### InCoCuAu (F-43m): steering its mean nearest-neighbour distance with the biaxial strain in the (110) plane

At which biaxial strain in the (110) plane does the mean nearest-neighbour distance of InCoCuAu (F-43m) reach 2.590 Å, to within 0.005 Å? Calculations with LDA in Quantum ESPRESSO 7.5 answer the question. The available runs cover -3.6, -2.4, -1.2 and 0 % and nothing in between.

Starting from 0 %, the calculation gives 2.626 Å.

So far the result is too high, and stretching a crystal usually moves its atoms apart. That points the search toward -2.4 %, where the value becomes 2.560 Å.

Drawing a straight line through the last two points puts the target near -1.3 %. The closest setting we can use is -1.2 %, and it yields 2.593 Å.

The value meets the target of 2.590 Å within the tolerance. The search is complete after three runs.

For reference, the runs appear below in the sequence in which they were made.

| strain (%) | mean nearest-neighbour distance (Å) |
|---|---|
| 0 | 2.626 |
| -2.4 | 2.560 |
| -1.2 | 2.593 |